Which of 12 crystals with the cubic perovskite structure that contain oxygen has a lattice parameter a of 3.8649 Å, within 0.0100 Å? We answer this by calculating the lattice parameter a with PBE in VASP, one candidate after the other. The table below lists the mean atomic mass of each candidate, which is already known.

| candidate | mean atomic mass (u) |
|---|---|
| BaRuO3 | 57.28 |
| LuYO3 | 62.37 |
| BaMoO3 | 56.26 |
| InFeO3 | 43.73 |
| KTaO3 | 53.61 |
| TaCdO3 | 68.27 |
| LaMnO3 | 48.37 |
| NdRuO3 | 58.66 |
| KNbO3 | 36.00 |
| VPbO3 | 61.23 |
| LaCoO3 | 49.17 |
| BaPbO3 | 78.51 |

In earlier results for crystals with the cubic perovskite structure that contain oxygen, the lattice parameter a has mostly been larger where the mean atomic mass is higher, so the mean atomic mass serves as a guide for picking candidates.

First up is BaMoO3, with a result of 4.0715 Å. Too high, so we choose a lower mean atomic mass. The next candidate is InFeO3 (43.73 u), which gives 3.7971 Å. Fitting a straight line to the last two results places the target at a mean atomic mass of about 46.83 u. LaMnO3, at 48.37 u, is the closest of those left, and its result is 3.9005 Å. At this point the search has run out of useful candidates. Based on what we have computed and on the rule we followed, the wanted crystal should have its mean atomic mass somewhere between 43.73 u and 48.37 u. None of the remaining candidates does. The closest we came was LaMnO3, with 3.9005 Å.